### Finding a crystal with a wanted density among crystals that contain boron

We searched 10 crystals that contain boron for a density of 2.7 g/cm³ within 0.2 g/cm³, calculating one candidate at a time with PBE in the unnamed plane-wave code. Known values of the mean atomic mass for the candidates:

| candidate | mean atomic mass (u) |
|---|---|
| InBS3 (R-3c) | 44 |
| HfB3N (P6/mmm) | 45 |
| ScB2N3 (R-3m) | 18 |
| Al4BSbP2 (Pmn2_1) | 38 |
| AuB (rock salt) | 104 |
| CaB3 (Fm-3m) | 18 |
| WSi4B (P4/mmm) | 51 |
| CaB2 (I4_1/amd) | 21 |
| ZrB2 (fluorite) | 38 |
| Cs2B (antifluorite) | 92 |

Among crystals that contain boron, a higher mean atomic mass has mostly gone with a higher density in earlier results. The choice follows this.

1. Starting with Al4BSbP2, the density comes out as 3.0 g/cm³.
2. Above the target, hence CaB2 next, whose mean atomic mass of 21 u is lower. Result: 2.8 g/cm³.

That matches 2.7 g/cm³ within tolerance, and this crystal is the one looked for, found after two runs.